# Search over biaxial strain in the (010) plane for a target in-plane stress of Si2Ge7Sn3 (Cm)

Task: find the biaxial strain in the (010) plane at which Si2Ge7Sn3 (Cm) has an in-plane stress of −2.73 GPa ± 0.20 GPa, using PBEsol in VASP. The available settings are -2, -1, +1 and +2 %, and no others.

Starting point: +1 %, giving 1.14 GPa. The value so far is too high. Since more stretching needs more tensile stress, the next setting is −2 %, which gives −2.72 GPa. The result is close enough to −2.73 GPa, and the search ends here.